Adjusting pressure to reach a target maximum zone-centre phonon frequency without LO shift in ZnPt (P4/mmm)

This search looks for the pressure that brings the maximum zone-centre phonon frequency without LO shift of ZnPt (P4/mmm) to 200 cm⁻¹ within 2 cm⁻¹. All runs use PBE in VASP. At present, the calculations can be carried out at 0, 3, 6, 9 and 12 GPa only.

At 0 GPa, the first result is 190 cm⁻¹. Too low at the extreme setting means the remaining settings are all on one side. The next run uses 6 GPa and returns 207 cm⁻¹. Next, 3 GPa is chosen as the setting nearest to 3.5 GPa, where a straight line through the last two runs meets the target. It gives 199 cm⁻¹. With this result inside the tolerance, no further runs are needed.

In the table that follows, each run described so far is listed in the order in which it was made.

```
pressure (GPa)	max. phonon at Γ, no LO shift (cm⁻¹)
0	190
6	207
3	199
```